Using PET-MAD-S 1.6 in UPET, we search for the share of Na replaced by Ag at which the volume per atom of Na2Se (antifluorite) lies within 0.200 Å³ of 23.206 Å³. In this exercise the calculations can be carried out only at the settings 0, 37.5, 62.5 and 100 %, so the answer must be chosen from among these values.

A first calculation at 37.5 % yields 23.703 Å³. We are above the target and do not yet know the direction to move in, so we calculate at 0 % as well and get 25.925 Å³. Since the value moved away from the target, we go to 100 % on the other side instead and find 21.910 Å³. If the last two results are joined by a straight line, the target falls at about 68 %. We calculate at 62.5 %, the available setting nearest to it, and get 22.830 Å³. The search therefore ends without a setting that satisfies the tolerance. Between the neighbouring settings 37.5 % and 62.5 % the result passes through the target of 23.206 Å³, but neither run lands close enough to it. The best we can offer is 62.5 %, with 22.830 Å³. Interpolating linearly between the two results, we would expect to reach the target at about 52 %.